We are looking among 12 crystals that contain tellurium for one with a formation energy of -0.5496 eV/atom, to within 0.0200 eV/atom. Each candidate is calculated separately with r2SCAN+D3(BJ)-ATM+SOC in the unnamed plane-wave code.

For each candidate, the mean nearest-neighbour distance is known from earlier calculations and is given in the following table.

| candidate | structure | mean nearest-neighbour distance (Å) |
|---|---|---|
| ZnBeTeSe | P1 | 2.36 |
| Zn5CdTe6 | P31m | 2.65 |
| In2GeTe | I-42d | 2.69 |
| In4Te2SeS | P3m1 | 2.71 |
| Ga4Te2SeS | P3m1 | 2.48 |
| CdAg2GeTe4 | I-42m | 2.68 |
| Al4Te2SeS | P3m1 | 2.52 |
| Zn3Be3Te4Se2 | P1 | 2.38 |
| CdCuAgGeTe4 | I-4 | 2.62 |
| Zn3Be3TeSe5 | Cm | 2.31 |
| Be5CdTe6 | P31m | 2.47 |
| CdCu2GeTe4 | I-42m | 2.60 |

To pick candidates we lean on earlier results for crystals that contain tellurium: those with a larger mean nearest-neighbour distance mostly have a higher formation energy.

We begin with ZnBeTeSe and obtain -0.6103 eV/atom. Since we fell short, we look for a larger mean nearest-neighbour distance. Zn3Be3Te4Se2, at 2.38 Å, gives -0.5682 eV/atom. This is close enough to the target of -0.5496 eV/atom, and the search ends with this crystal after two runs.